One of 11 crystals of space group Im-3 is to be found whose longitudinal speed of sound is 4.2 km/s, to within 0.1 km/s. PET-OMat-S calculations in UPET treat one candidate at a time.

Earlier calculations give the mean nearest-neighbour distance of each candidate:

| candidate | mean nearest-neighbour distance (Å) |
|---|---|
| NaCo4Sb12 | 2.6059 |
| Ga12Mo | 2.7873 |
| IrP3 | 2.2741 |
| TiGa12 | 2.8193 |
| CaRu4Sb12 | 2.6941 |
| IrSb3 | 2.6545 |
| CaCu4Sb12 | 2.7503 |
| TaAl12 | 2.7693 |
| Ga12W | 2.7823 |
| IrBi3 | 2.7519 |
| LuFe4P12 | 2.2771 |

Earlier results for crystals of space group Im-3 show that those with a larger mean nearest-neighbour distance mostly have a lower longitudinal speed of sound. This guides the choice.

First candidate: IrP3, with 6.6 km/s. To lower the result, the next crystal has a larger mean nearest-neighbour distance: NaCo4Sb12, 2.6059 Å, giving 4.4 km/s. A linear estimate puts the target at a mean nearest-neighbour distance of about 2.6361 Å. IrSb3, at 2.6545 Å, is the nearest remaining candidate and gives 4.4 km/s. The result is above the target. A larger mean nearest-neighbour distance is needed, so CaRu4Sb12 (2.6941 Å) comes next and gives 4.2 km/s. The search is over: this is the crystal sought. Total: four runs.